This entry finds the number of layers at which the electron affinity of SnS (Pnma) reaches 3.488 eV, within 0.020 eV. Calculations with rev-vdW-DF2 in Quantum ESPRESSO supply each value. Runs are possible at 1, 2, 3 and 5 layers only.

The initial setting is 3 layers, and the result is 3.605 eV.

That exceeds the target. To learn which way to go, a second run at 1 layer follows and returns 3.318 eV.

The runs at 1 layer and 3 layers enclose the target. A run at 2 layers, between them, gives 3.489 eV.

This lies within the tolerance, so the search stops here.